The aim is to find the strain along [111] under uniaxial stress that brings the mean nearest-neighbour distance of GaP (zinc blende) to 2.3762 Å, with a tolerance of 0.0008 Å. Runs were done with r2SCAN in GPAW. It should be kept in mind that calculations are possible at -1, 0, +1 and +2 % and at no other settings.

The first run, at 0 %, gives 2.3723 Å. The value so far is too low. Since stretching a crystal usually moves its atoms apart, the next run uses +1 %, which gives 2.3745 Å. A linear estimate from the last two runs puts the target at about +1.8 %. The closest setting available, +2 %, was used and gives 2.3766 Å. The target of 2.3762 Å is thus met within tolerance, and the search stops here.